I wanted to find the pressure at which the volume per atom of PbO (Pbcm) reaches 17.953 Å³, within 0.100 Å³, using rev-vdW-DF2 calculations in VASP 6.6.1. My runs are restricted to a fixed set of settings, namely 0, 1, 2, 3 and 4 GPa.

Starting point: 0 GPa, result 19.651 Å³.

So far the result is too high. It is known that pressure lowers the volume per atom. On that basis I continued with 2 GPa, which gave 18.331 Å³.

A straight line through the last two runs reaches the target at about 2.6 GPa. The nearest available setting is 3 GPa, which gave 17.896 Å³.

The result lies within the tolerance of the target, so no further runs are needed.